To find which of 9 crystals of four elements reaches a mean nearest-neighbour distance of 1.9370 Å, to within 0.0300 Å, the candidates go through r2SCAN calculations in the unnamed plane-wave code one at a time.

The mean atomic mass of every candidate is already known and listed below.

| candidate | mean atomic mass (u) |
|---|---|
| Ti6TaCu4Mo (I4/mmm) | 68 |
| Cu3AgSO (R3m) | 58 |
| ZrTiPb2O6 (Amm2) | 65 |
| Ti6AlSiC4 (P-6m2) | 33 |
| CaMgSi2P4 (I-4) | 31 |
| Lu4GeSnTe2 (I-4) | 143 |
| CuCNO (Cm) | 26 |
| LaGaNi2Si (I4mm) | 71 |
| Zr3Al3Cu2Pt (P-62m) | 75 |

A pattern from earlier results for crystals of four elements helps here: those whose mean atomic mass is higher mostly have a mean nearest-neighbour distance that is larger.

First up is ZrTiPb2O6, which gives 2.0315 Å.

That is too high, so the next candidate should have a lower mean atomic mass: Cu3AgSO, at 58 u. It gives 1.9529 Å.

This is the crystal the search was looking for, found after two runs.